Calculations with PBE+D3(BJ), run in CP2K 2026.2, are made one candidate at a time to find which of 8 crystals of space group R-3m reaches a minimum direct gap of 1.4 eV, within 0.1 eV. The crystal structures had been relaxed with PBE before these calculations. Each candidate is listed here with its mean atomic mass, which needs no new calculation.

```
candidate	mean atomic mass (u)
Al2Ga2C3	33
Sr2NF	52
BaMgC2O6	28
RbBiS2	90
LiAlO2	16
MgZn3O4	36
RbBiSe2	113
RbBiO2	82
```

For crystals of space group R-3m, earlier results suggest that the mean atomic mass and the minimum direct gap tend to move in opposite directions. Candidates with a higher mean atomic mass are therefore expected to have a smaller minimum direct gap.

For BaMgC2O6, the first candidate, the calculated minimum direct gap is 4.2 eV. This is too high, so a crystal with a higher mean atomic mass is tried next: RbBiO2, whose mean atomic mass is 82 u. It gives 1.6 eV. A linear estimate based on the last two results points to a mean atomic mass of about 86 u, and RbBiS2, the nearest remaining candidate at 90 u, yields 1.7 eV. For RbBiS2, the result moved away from the target. This shows that the mean atomic mass is not the whole story. The search goes on from here. Since the value is too high, we turn to RbBiSe2, with a higher mean atomic mass of 113 u. The result is 1.4 eV. That matches the target of 1.4 eV, so this is the crystal that was sought.